The question is which share of Ta replaced by Bi gives Ta3CN2 (Amm2) a lattice parameter a of 2.904 Å, to within 0.002 Å. I answered it with PBEsol calculations in CP2K 2026.2. Runs are only available at 0, 5.56, 8.33 and 16.67 %.

At 5.56 % the result is 2.896 Å. That falls short, and the direction isn't clear from one run. At 8.33 % I get 2.887 Å. That made it worse, so the next run is at 0 % on the other side, giving 2.903 Å. Close enough to 2.904 Å, so that ends the search after three runs.